For RbCu4Te3 (P4/mmm), we search for the biaxial strain in the (001) plane that gives a mean nearest-neighbour distance of 2.7566 Å within 0.0010 Å. The calculations use r2SCAN in VASP 6.6.1. Only the settings 0, +1.5, +3 and +4.5 % are open to calculation.

Our first run uses +4.5 % and returns 2.7593 Å. So far the result is too high, and stretching a crystal usually moves its atoms apart. The search therefore continues with +3 % and obtains 2.7521 Å. The target of 2.7566 Å lies between the results for +3 % and +4.5 %, two neighbouring settings, but neither result falls within the tolerance. The closer of the two is +4.5 %, with 2.7593 Å. A straight line between both results reaches the target at about +3.9 %.